At which biaxial strain in the (100) plane does the in-plane stress of Sc2Se3 (Pnma) come to 2.2 GPa, within 0.2 GPa? To answer this, PET-OMat-S calculations are run in UPET at several settings. No run can be made at settings other than -2, -1, +1 and +2 %.

The search starts at -1 %, where the result is -1.3 GPa. The next setting follows from the fact that more stretching needs more tensile stress. Since the value so far is too low, the run is made at +2 %, and the result is 2.2 GPa. With this result inside the tolerance, the workflow stops, having used two runs in total.